The aim of this part is to find the biaxial strain in the (001) plane at which the in-plane stress of AlAs (zinc blende) reaches 0.44 GPa, to within 0.03 GPa, using CHGNet 0.3.0 calculations in the chgnet package. Only the settings -1, -0.5, +0.5 and +1 % were available for the runs.

I started with a run at −0.5 %, which gives −0.14 GPa. Physics gives a clear hint here: more stretching needs more tensile stress. With the value too low, the next setting to try was +1 %, and it produced 0.46 GPa. That is within the tolerance, so this run concluded the search. From interpolation between the runs, the setting that gives exactly 0.44 GPa is about +0.950 %.